# Finding a crystal with a target shear modulus among crystals of space group Pm

We look for a shear modulus of 27.90 GPa, within 0.70 GPa, among 14 crystals of space group Pm, calculating one candidate at a time with Stillinger-Weber in LAMMPS 22 Jul 2025.

We start from the volume per atom values of the candidates, which come from earlier calculations:

```
candidate      volume per atom (Å³)
Zn8Cd2TeSe4S5                 22.84
Zn4TeSeS2                     22.90
Hg4TeSeS2                     27.76
ZnHg3Te2Se2                   29.29
Cd4Te2SeS                     29.93
Cd4TeSeS2                     27.65
Zn2CdHgSe3S                   24.40
Cd3HgTe2Se2                   30.70
Zn3Cd3Te4SeS                  28.42
Zn7CdTeSe3S4                  22.73
Zn7HgSeS7                     20.93
Zn2Hg4Te3Se2S                 28.27
Zn7HgSe7S                     23.03
Hg4TeSe2S                     28.59
```

Among crystals of space group Pm, a larger volume per atom mostly goes with a lower shear modulus, according to earlier results. This helps us choose.

The calculation for ZnHg3Te2Se2, the first candidate, gives 17.05 GPa.

Since the value is too low, the next candidate has a smaller volume per atom: Zn2CdHgSe3S with 24.40 Å³, giving 28.16 GPa.

So this is the crystal we wanted, found after two runs.